## Formation energy among crystals that contain titanium

Using r2SCAN+D3(BJ) in GPAW, the formation energy of 11 crystals that contain titanium is calculated one candidate at a time until one lies within 0.03 eV/atom of -1.58 eV/atom.

The table below gives the known mean atomic mass of every candidate.

```
candidate   structure  mean atomic mass (u)
Hf2TiSe6        P-3m1                  97.6
TiTeSe2            Pm                  83.4
ZrTiSe2S2      P2_1/m                  60.2
TiPtTe2Se2         Cm                 109.3
ZrTi2S6         P-3m1                  42.1
TiBr2Cl2           C2                  55.7
TiSnSeS3         P3m1                  57.0
TiMoS4          P-6m2                  45.3
TiS2             Pa-3                  37.3
HfTiTe4          P2/m                 122.8
TiTaSnS6           R3                  60.0
```

Earlier results for crystals that contain titanium show that those with a higher mean atomic mass mostly have a higher formation energy. This trend guides the choice of candidates.

Starting with TiBr2Cl2, the result is -1.72 eV/atom. This is too low, so a crystal with a higher mean atomic mass is next: ZrTiSe2S2, with a mean atomic mass of 60.2 u. It gives -1.57 eV/atom. This crystal meets the target of -1.58 eV/atom within the tolerance, and the search stops.